The question for AlInS3 (R32) is at which share of S replaced by Se its shear modulus reaches 32.72 GPa, within 1.00 GPa. We answer it with PET-MAD-S 1.6 calculations in UPET. The setup allows runs at 0, 16.7, 50, 83.3 and 100 % only, and nothing in between.

At 83.3 %, the starting point, the result is 29.24 GPa. The result falls short of the target, but one run alone cannot show which way to move. We therefore ran 50 %, which gives 30.35 GPa. Since the last step did not go far enough, the next setting is 16.7 %, further in the same direction, with a result of 35.21 GPa. No available setting meets the tolerance. The neighbours 16.7 % and 50 % bracket the target of 32.72 GPa, yet both miss it. Of the two, 50 % comes closest with 30.35 GPa, and interpolating linearly between them puts the target near 34 %.